The question was at which pressure the density of HfTi2NbSi4 (Pmmm) reaches 6.617 g/cm³, within 0.020 g/cm³. It was answered by calculations with PET-OMAD-S in UPET 0.3.1. Calculations are restricted to the settings 0, 2.5, 5 and 7.5 GPa, and no others can be run.

The first run, at 0 GPa, gave 6.504 g/cm³. The run so far gave a value that is too low, and pressure raises the density. This points towards 2.5 GPa, which was run next and gave 6.627 g/cm³. This lies within the tolerance, and the search was stopped after two runs. From interpolation between the runs, about 2.30 GPa would be needed for exactly 6.617 g/cm³.